### Tin-doped crystals: selection by maximum gap near the Fermi level

Target: a maximum gap near the Fermi level of 0.329 eV, within 0.020 eV, among 8 tin-doped crystals. Each candidate is calculated separately with PBE+D3(BJ) in GPAW.

The candidates and their distance to the site's neighbours, taken from earlier calculations:

| candidate | crystal structure | defect | mean distance to neighbours (Å) |
|---|---|---|---|
| AlPS4 | P-42c | Sn-doped, cell of 24 atoms | 2.5928 |
| GaS | R-3m | Sn-doped, cell of 28 atoms | 2.6309 |
| Ga4TeSe2S | P3m1 | Sn-doped, cell of 32 atoms | 2.7585 |
| Ga4Se3S | P3m1 | Sn-doped, cell of 32 atoms | 2.6393 |
| Ga3InSe4 | P3m1 | Sn-doped, cell of 32 atoms | 2.6589 |
| Ga2TeSe | R3m | Sn-doped, cell of 28 atoms | 2.7099 |
| Ga3InSe2S2 | P3m1 | Sn-doped, cell of 32 atoms | 2.6182 |
| GaInS2 | P-6m2 | Sn-doped, cell of 32 atoms | 2.5697 |

For tin-doped crystals, earlier results indicate that the maximum gap near the Fermi level is mostly smaller when the distance to the site's neighbours is larger. This is used to select candidates.

Starting with Sn-doped Ga4TeSe2S gives 0.269 eV. Since the result falls short of the target, the search turns to Sn-doped Ga3InSe4, whose distance to the site's neighbours is smaller, at 2.6589 Å. Its result is 0.325 eV. This crystal satisfies the tolerance for the target value 0.329 eV, which ends the search after two runs.